I sought, among 9 crystals that contain cobalt, a crystal with a density of states near the Fermi level of 1.3 states/eV per atom within 0.1 states/eV per atom. The density of states near the Fermi level was computed with WC in FLEUR, one candidate at a time. The geometries come from an earlier relaxation with PBEsol.

The following table shows the mean atomic mass for each candidate, known in advance.

```
candidate   structure  mean atomic mass (u)
AlCoNiCu        I-4m2                  52.0
CoNiCuPt         Pmmm                  94.1
MnCoAg2O4       I-4m2                  49.2
Li4In2CoAg        R3m                  53.0
CoPdSi4        P4/mmm                  46.3
FeCo8Ni          P3m1                  58.6
Fe4Co          I4/mmm                  56.5
CdCo           P6/mmm                  85.7
FeCo           P2_1/m                  57.4
```

In earlier results for crystals that contain cobalt, the mean atomic mass and the density of states near the Fermi level have mostly risen together, a higher mean atomic mass going with a higher density of states near the Fermi level. I follow this trend in picking the next candidate.

For FeCo, the first candidate, I obtain 0.9 states/eV per atom.

Since the value falls short of the target, the next candidate should have a higher mean atomic mass. I chose CdCo (85.7 u) and obtained 0.8 states/eV per atom.

Contrary to expectation, CdCo moves the result away from the target. The mean atomic mass is thus only a partial guide, but I keep to the search. Since the value falls short of the target, the next candidate should have a higher mean atomic mass. I chose CoNiCuPt (94.1 u) and obtained 1.3 states/eV per atom.

That matches the target of 1.3 states/eV per atom, and the search among the crystals is complete.